The task is to find the biaxial strain in the (001) plane at which IrRuSiGe (P4mm) has a density of 11.61 g/cm³, within 0.01 g/cm³. I use optB88-vdW in CP2K 2026.2 for the calculations. You can choose among -1, -0.5, 0, +0.5 and +1 %, since these are the settings at which runs can be done.

My first run, at +0.5 %, gives 11.50 g/cm³. With the value too low, I look at what we know: stretching a crystal usually lowers its density. This points me to 0 %, and that run gives 11.56 g/cm³. According to a linear estimate from the last two runs, about −0.42 % should hit the target. The nearest available choice is −0.5 %. It yields 11.62 g/cm³. This is close enough. The answer is −0.5 %, with 11.62 g/cm³.